Among 17 films that contain magnesium, one was sought whose surface energy came to 1.109 J/m², to within 0.070 J/m². The candidates were calculated one by one with MACE-MPA-0+D3(BJ), using MACE 0.3.16.

The table below lists the mean nearest-neighbour distance of the candidates, taken from earlier calculations.

\begin{tabular}{lrrr}
\hline
candidate & crystal structure & film & mean nearest-neighbour distance (Å) \\
\hline
Mg2Pt3O8(0001) & R-3m & 9.7 Å & 2.027 \\
MgCd4Te2Se3(11-20) & R3m & 8.8 Å & 2.646 \\
MgCdSeS(11-20) & P3m1 & 4.2 Å & 2.439 \\
YbMg2Sb2(0001) & P-3m1 & 14.8 Å & 2.862 \\
Mg2ZnCdO4(11-20) & P3m1 & 5.0 Å & 1.962 \\
Mg3ZnO4(11-20) & R-3m & 7.5 Å & 2.052 \\
Mg3CdO4(010) & Cm & 5.1 Å & 1.966 \\
MgHgTeSe(11-20) & R3m & 6.7 Å & 2.642 \\
MgCdTe2(11-20) & P3m1 & 7.0 Å & 2.769 \\
Mg2Ge3O8(100) & C2/m & 4.9 Å & 1.894 \\
Mg4Te3Se(11-20) & P3m1 & 9.0 Å & 2.661 \\
MgTe(11-20) & wurtzite & 11.4 Å & 2.748 \\
Mg4ZnO5(110) & I4/mmm & 4.2 Å & 2.112 \\
Mg4SiGe(101) & P4/mmm & 3.6 Å & 2.682 \\
Mg2CdSeS2(100) & Cmc2\_1 & 6.2 Å & 2.431 \\
MgSiSb2(010) & Pna2\_1 & 4.5 Å & 2.617 \\
LiMgN(001) & Pnma & 5.0 Å & 1.989 \\
\hline
\end{tabular}

Earlier results for films that contain magnesium had shown that those with a larger mean nearest-neighbour distance mostly had a lower surface energy, and this guided the choice.

Starting with Mg4Te3Se(11-20), the calculation gave 0.448 J/m². As the value was below the target, Mg2CdSeS2(100) was calculated next, having a smaller mean nearest-neighbour distance, 2.431 Å. It gave 0.719 J/m². A straight line through the two most recent results met the target at a mean nearest-neighbour distance of about 2.100 Å. Since Mg4ZnO5(110) came nearest with 2.112 Å, it was taken next and gave 1.117 J/m². The crystal examined last was accordingly the one being looked for.